**Exercise: finding a target bulk modulus among crystals that contain zinc**

Among 14 crystals that contain zinc, which one has a bulk modulus of 63.8 GPa, to within 2.0 GPa? Each candidate is calculated in turn with Stillinger-Weber, using LAMMPS 22 Jul 2025.

For each candidate the volume per atom is known from earlier work, and the values are shown below.

```
candidate            volume per atom (Å³)
ZnCdTe2 (P-4m2)                     31.05
ZnHg3Te2Se2 (Pm)                    29.29
Zn4CdTeS4 (R3m)                     22.63
ZnHgSe2 (P6_3mc)                    25.27
Zn3Cd2Te4Se (R3m)                   29.29
Zn5Te2Se3 (R3m)                     25.10
ZnCd3Te3Se (Amm2)                   30.90
Zn6Cd2SeS7 (P3m1)                   21.32
Zn2CdHg2S5 (Imm2)                   22.86
Zn4Te2SeS (P3m1)                    24.93
ZnCdTeSe (Pmm2)                     28.01
Zn4Te3Se (R3m)                      26.93
Zn3Cd5Te2Se2S4 (Cm)                 25.72
Zn3Hg3Te5Se (P3m1)                  29.85
```

Earlier results for crystals that contain zinc show that those with a larger volume per atom mostly have a lower bulk modulus, and we use this to guide the choice.

We start with ZnCdTe2. Its bulk modulus is calculated to be 47.6 GPa. Since the value is too low, we try ZnCdTeSe, whose volume per atom is smaller at 28.01 Å³. The result is 55.5 GPa. From a straight line through the two most recent results, we need a volume per atom of about 24.82 Å³. Zn4Te2SeS, with 24.93 Å³, is the closest of the remaining candidates and gives 86.7 GPa. A straight line through the last two results puts the target at a volume per atom of about 27.19 Å³. Of the remaining candidates, Zn4Te3Se comes nearest (26.93 Å³), and it gives 64.2 GPa. As this falls within the tolerance, the search ends with this crystal, after four runs in total.